### Crystals of space group P2_1/c screened for a given formation energy

Among 13 crystals of space group P2_1/c, we looked for a crystal with a formation energy of -2.05 eV/atom, within 0.10 eV/atom. Each candidate was calculated separately with SevenNet-l3i5 in SevenNet. For each candidate, the volume per atom was available from previous calculations. These values are listed here.

| candidate | volume per atom (Å³) |
|---|---|
| ZrSiO4 | 10.36 |
| YScAl2O6 | 11.75 |
| NbGaO4 | 10.35 |
| SiGeO4 | 8.80 |
| Ag2Te | 23.49 |
| CoAgSb4 | 23.24 |
| Na2ZnSe2 | 24.93 |
| NbNO | 11.11 |
| PdPtTe4 | 25.14 |
| TaNO | 10.91 |
| GeSnO4 | 10.23 |
| ZnSnN2 | 14.61 |
| HfGeO4 | 11.17 |

Earlier results for crystals of space group P2_1/c showed that those with a larger volume per atom mostly had a higher formation energy, and this guided the choice of candidates.

PdPtTe4 was taken first, and its formation energy came out at -0.31 eV/atom. The result was above the target, and we moved to a smaller volume per atom with ZnSnN2 (14.61 Å³), which gave 0.06 eV/atom. Against expectation from the rule of thumb, the value for ZnSnN2 moved away from the target, so other factors besides volume per atom played a part. The search was continued. Since the value was too high, the next candidate had a smaller volume per atom. This was SiGeO4, with a volume per atom of 8.80 Å³, and it gave -2.09 eV/atom. This crystal met the requirement, and no further candidates were checked.